A target mean nearest-neighbour distance among crystals of space group Pmmm

This brief searches 13 crystals of space group Pmmm for a mean nearest-neighbour distance of 2.578 Å within 0.050 Å. Candidates are calculated one by one with PBEsol in VASP 6.6.1.

Known values of mean atomic mass for all candidates are as follows.

| candidate | mean atomic mass (u) |
|---|---|
| VMnB4 | 24.85 |
| ErTiC4 | 43.86 |
| CsCdI2Br | 115.80 |
| Pd2Pt2GeSn | 132.39 |
| HfNb3Si4 | 71.19 |
| ZrTiSiGe | 59.95 |
| Ti2NClF2 | 30.53 |
| TaCoRhRu | 110.97 |
| CsPbI2Br | 134.76 |
| Ta2AlCo | 111.95 |
| KHf2FeO6 | 54.79 |
| SrCaZrMoO6 | 41.09 |
| InNiCuAg | 86.23 |

In crystals of space group Pmmm, as earlier results show, a larger mean nearest-neighbour distance mostly accompanies a higher mean atomic mass. The search uses this as a guide.

Candidate one is Ti2NClF2: 2.068 Å. Too low, so the search moves to a higher mean atomic mass and takes HfNb3Si4, with 71.19 u. The result is 2.601 Å. HfNb3Si4 meets the target with 2.601 Å, after two runs.